Using biaxial strain in the (11-20) plane to steer B2SbAs (R3m) toward a chosen lattice thermal conductivity at 300 K

This search concerns B2SbAs (R3m): which biaxial strain in the (11-20) plane gives a lattice thermal conductivity at 300 K of 180.1 W/(m K), within 5.0 W/(m K)? Each run is a PBEsol calculation in VASP 6.6.1. We can only run the calculations at 0, +1.5, +3 and +4.5 %.

The first run, at 0 %, gives 284.3 W/(m K). The value from the first run, made at the extreme setting, is too high. With only one direction left, we take +1.5 % next. The result is 261.5 W/(m K).

We keep going in the same direction, to +3 %, since the last step did not go far enough. The result is 227.6 W/(m K). From the last two runs, a linear estimate points to +5.1 %. Rounding to the nearest available setting, we run at +4.5 % and obtain 178.5 W/(m K). This is close enough to 180.1 W/(m K): 178.5 W/(m K) at +4.5 %, found in four runs.